We look for the pressure at which AlIn5P6 (P-4m2) has a minimum direct gap of 1.30 eV, within 0.02 eV, and run PBEsol calculations in GPAW to find it. The workflow accepts only 0, 1.5, 3 and 6 GPa as settings, so the answer has to come from this list.

At 0 GPa, the first calculation yields 0.90 eV. Our first run sits at an extreme setting, and its value comes out too low. Only settings on one side remain, so we try 3 GPa next, which gives 1.12 eV. A straight line through the last two points meets the target at roughly 5.5 GPa. At 6 GPa, the nearest setting, we get 1.30 eV. That is within the tolerance, so no further runs are needed.

The following table collects the runs described above in the order in which they were carried out.

```
pressure (GPa)  minimum direct gap (eV)
0                                  0.90
3                                  1.12
6                                  1.30
```